Target: a minimum direct gap of 6.73 eV for NaMgF3 (Pnma), to within 0.01 eV, by varying the biaxial strain in the (001) plane. Calculations were done with PBEsol in the unnamed plane-wave code. We can carry out calculations at 0, +0.75, +1.5 and +2.25 %, and at no other settings.

A first calculation at 0 % yields 6.86 eV. Starting from an extreme setting gave a value above the target. That leaves only the settings on one side, and +1.5 % comes next, at 6.73 eV. This is close enough to 6.73 eV, and the search ends after two runs.